**Search among point defects in crystals that contain carbon for a target defect formation energy**

I looked among 13 point defects in crystals that contain carbon for a defect formation energy of -1.446 eV, within 0.200 eV. The defect formation energy was calculated for one candidate after another, with MACE-MPA-0 in MACE. I start from the outward shifts of the neighbours obtained in earlier calculations, which the table below gives for each candidate.

| candidate | crystal structure | defect | mean outward shift of neighbours (Å) |
|---|---|---|---|
| ZrHfC2 | R-3m | C vacancy, cell of 27 atoms | 0.1 |
| SiPbC2 | P3m1 | Pb-on-Si antisite (site 1 of 2), cell of 32 atoms | 0.3 |
| SiGe4C | P3m1 | Si-on-Ge antisite (site 3 of 4), cell of 24 atoms | 0.0 |
| MoSi4C5 | P3m1 | C vacancy (site 5 of 5), cell of 39 atoms | -0.2 |
| GeSiC2 | P3m1 | C vacancy (next to 4 Ge), cell of 31 atoms | -0.1 |
| Nb2WSi3C6 | P3m1 | C vacancy (site 5 of 6), cell of 47 atoms | -0.2 |
| Ta2WMoC4 | Amm2 | Ta vacancy (site 1 of 2), cell of 23 atoms | 0.1 |
| Si4GeC3 | Amm2 | Si vacancy (next to 2 C), cell of 31 atoms | 0.1 |
| Ta2Nb2C3 | R3m | Nb vacancy (6-fold site), cell of 27 atoms | 0.1 |
| Si2GeC | R3m | Ge vacancy, cell of 27 atoms | -0.3 |
| Ta2Nb4C3 | Cm | Nb vacancy (site 4 of 4), cell of 26 atoms | 0.1 |
| HfTaC2 | R-3m | Hf-on-Ta antisite, cell of 28 atoms | 0.0 |
| NbSi3C4 | P3m1 | Si vacancy (site 1 of 3), cell of 31 atoms | 0.2 |

Among point defects in crystals that contain carbon, earlier results show that those with a larger outward shift of the neighbours mostly have a higher defect formation energy. I used this to guide the choice. The first candidate is the Nb vacancy in Ta2Nb4C3, and its defect formation energy comes out as 4.329 eV. The result lies above the target, so the next candidate was the Ge vacancy in Si2GeC, with a smaller outward shift of the neighbours of -0.3 Å. Its result is -1.351 eV. I therefore take this crystal as the answer to the search, after two runs in total.